This section finds the share of Ga replaced by Al that gives Ga3InO6 (R3) a volume per atom of 10.0 Å³, within 0.1 Å³. All runs used SevenNet-l3i5 as implemented in SevenNet. Only 0, 33.3, 66.7 and 100 % are available as settings for the runs.

We started at 33.3 %. This gives 10.5 Å³. Since the result is too high, we tried 100 % to see the trend. It gives 9.7 Å³. The linear estimate is 75 %. The nearest setting we can use is 66.7 %. It gives 10.0 Å³. The result is close enough to 10.0 Å³, so no further runs were needed.